**Finding a crystal with a given surface energy among films with (10-10) faces**

Using CHGNet 0.3.0 in the chgnet package, we calculate the surface energy of 14 films with (10-10) faces one at a time until we find one that reaches 0.28 J/m² within 0.04 J/m².

Earlier calculations provide the mean nearest-neighbour distance for each of the candidates, and we collect these values in the table that follows.

```
candidate,crystal structure,film,mean nearest-neighbour distance (Å)
Mg4PBr5(10-10),P-62m,6.8 Å,2.5669
CrTe(10-10),NiAs type,10.7 Å,2.7918
ZrTi2C3(10-10),P-3m1,11.0 Å,2.1019
FeGe(10-10),P6/mmm,5.7 Å,2.3900
ZnSe(10-10),wurtzite,14.0 Å,2.4455
NbN(10-10),NiAs type,7.7 Å,2.1623
PdTe2(10-10),CdI2 type,14.1 Å,2.7022
Ag(10-10),P6_3/mmc,5.1 Å,2.8636
VP(10-10),NiAs type,10.9 Å,2.3565
ZnS(10-10),P6_3mc,4.4 Å,2.2188
Co2PdSi6(10-10),P-3m1,6.5 Å,2.3013
Al(10-10),hcp,19.7 Å,2.8120
CrSe(10-10),NiAs type,13.1 Å,2.6280
Y(10-10),hcp,9.3 Å,3.4655
```

Earlier results for films with (10-10) faces show that those with a larger mean nearest-neighbour distance mostly have a lower surface energy, and this guides our choice among the candidates.

1. Our first choice is PdTe2(10-10), for which we obtain 0.16 J/m².
2. Since the value is too low, the search turns to a smaller mean nearest-neighbour distance, choosing Mg4PBr5(10-10) (2.5669 Å). It gives 0.07 J/m².
3. Against the rule of thumb, the result for Mg4PBr5(10-10) moved away from the target, so the mean nearest-neighbour distance alone does not settle the matter. We proceed with the next step. As the last result is too low, we pick ZnSe(10-10), whose mean nearest-neighbour distance of 2.4455 Å is smaller, and find 0.28 J/m².

This crystal thus meets the target of 0.28 J/m² within the tolerance, and the search is complete after three runs.